**Solution: choosing one of the films with (11-20) faces by its surface energy**

I want to find, among 15 films with (11-20) faces, one with a surface energy of 1.921 J/m² within 0.080 J/m². Each candidate is calculated separately with PET-OMAD-S in UPET 0.3.1.

I start from the mean nearest-neighbour distances found in earlier calculations, listed here for each candidate.

\begin{tabular}{lrrr}
\hline
candidate & crystal structure & film & mean nearest-neighbour distance (Å) \\
\hline
Si2Ge3C(11-20) & P3m1 & 7.4 Å & 2.144 \\
TaPbS2(11-20) & P6\_3/mmc & 8.4 Å & 2.511 \\
GaP(11-20) & R-3m & 3.9 Å & 2.243 \\
V2C(11-20) & CdI2 type & 4.3 Å & 1.943 \\
Si3SnC4(11-20) & P3m1 & 8.0 Å & 1.869 \\
CdSnTe2(11-20) & R-3m & 8.9 Å & 2.853 \\
HfMoN2(11-20) & P-6m2 & 8.8 Å & 2.102 \\
LuYPCl(11-20) & R3m & 5.9 Å & 2.673 \\
AlInSbP(11-20) & R3m & 4.2 Å & 2.455 \\
WN(11-20) & WC type & 14.2 Å & 2.141 \\
ZnCuSe2(11-20) & R3m & 7.8 Å & 2.330 \\
Cd2TeSe(11-20) & P3m1 & 8.9 Å & 2.638 \\
NaAlSeS(11-20) & R3m & 16.2 Å & 2.495 \\
YAlO3(11-20) & R-3c & 7.9 Å & 1.931 \\
Zn3Te2Se(11-20) & P3m1 & 4.3 Å & 2.470 \\
\hline
\end{tabular}

I choose using a trend from earlier results for films with (11-20) faces: where the mean nearest-neighbour distance is larger, the surface energy is mostly lower.

The first candidate is LuYPCl(11-20). Its surface energy is 0.964 J/m². Since that falls short, I pick AlInSbP(11-20), with the smaller mean nearest-neighbour distance of 2.455 Å. Its result is 0.426 J/m². Contrary to the rule of thumb, AlInSbP(11-20) brings me further from the target. I note that the mean nearest-neighbour distance is not all that counts and carry on. To bring the value up I need a smaller mean nearest-neighbour distance, so I calculate V2C(11-20) (1.943 Å) and find 3.547 J/m². I draw a straight line through the last two results. It meets the target at a mean nearest-neighbour distance near 2.210 Å, so I take GaP(11-20), with 2.243 Å, and get 0.846 J/m². A straight line through the last two results puts the target at a mean nearest-neighbour distance of about 2.124 Å. Of the crystals left, WN(11-20) comes nearest (2.141 Å), and it gives 1.871 J/m². This is the crystal I was looking for, found after five runs.